Search for the biaxial strain in its plane that brings the minimum direct gap of WMoSe4 (single layer) to 1.507 eV, within 0.030 eV, using GFN1-xTB calculations in tblite 0.8.0. Only -2.4, -1.2, 0, +1.2 and +2.4 % can be run, and nothing else is available.

Began at +2.4 % and got 1.355 eV. A value below the target at the end of the range leaves only one direction open. The run with 0 % comes next and gives 1.641 eV. A straight line through the last two runs reaches the target at about +1.1 %. Nearest available setting is +1.2 %, which gives 1.492 eV. Inside the tolerance, so search finished. Total: three runs.